Which of 11 crystals of space group Pmm2 that contain silver has a formation energy of 0.2873 eV/atom, within 0.0100 eV/atom? To answer this, PBEsol calculations in Quantum ESPRESSO 7.5 were run for one candidate at a time. For reference, the candidates' volumes per atom from earlier calculations were as follows.

```
candidate,volume per atom (Å³)
CuAg5Sn2,17.35
KLiAgI3,34.45
CuAg2Sn,16.72
Cu3Ag3Sn2,16.07
CoCu2Ag,12.55
GaNi3Ag3Bi,15.99
Ag2AuPd,16.13
InAg5SnSb,19.37
InAgAu2,17.94
AgAsPI,22.79
Ni3Ag3Sn2,15.18
```

Earlier data on crystals of space group Pmm2 that contain silver linked a larger volume per atom with a lower formation energy in most cases. This relation, limited to crystals of space group Pmm2 that contain silver, directed the search.

The search began with CuAg2Sn, which gave 0.0132 eV/atom. Too low. A smaller volume per atom was sought, and CoCu2Ag, at 12.55 Å³, gave 0.2846 eV/atom. With this result inside the tolerance, the crystal was identified and no further candidates were examined. The search used two runs.